# Screening crystals of three elements for a chosen effective hole mass

Which of 13 crystals of three elements has an effective hole mass of 0.15 mₑ, within 0.03 mₑ? To answer this, we calculate the effective hole mass of one candidate after another with r2SCAN+rVV10 in VASP. Earlier calculations provide the minimum direct gap for every candidate. These values are collected below.

```
candidate         minimum direct gap (eV)
Sn8TeSe7 (Cm)                         1.1
W3MoS8 (P-6m2)                        1.5
Ca3BiN (Pm-3m)                        0.7
HgPbSe2 (Cm)                          1.1
Y2Ge2Te5 (P-3m1)                      1.0
Al6AsN5 (R32)                         1.0
MoH3F3 (R3m)                          3.4
Al2SbAs (R3m)                         0.9
TiPt2S6 (P-31m)                       1.0
Ge4TeSe3 (Pm)                         1.0
ZnPb2H6 (P2_1/c)                      1.7
Mo4TeS7 (R3m)                         1.6
Sc5GaN6 (P-62m)                       1.2
```

For crystals of three elements, earlier results indicate that the effective hole mass is mostly larger where the minimum direct gap is larger. The choice of candidate is guided accordingly.

We begin with Y2Ge2Te5, for which the calculation gives 0.59 mₑ. The value lies above the target, which points to a crystal with a smaller minimum direct gap. For Ca3BiN, with 0.7 eV, the result is 0.16 mₑ. This meets the requirement, and the search is complete after two runs.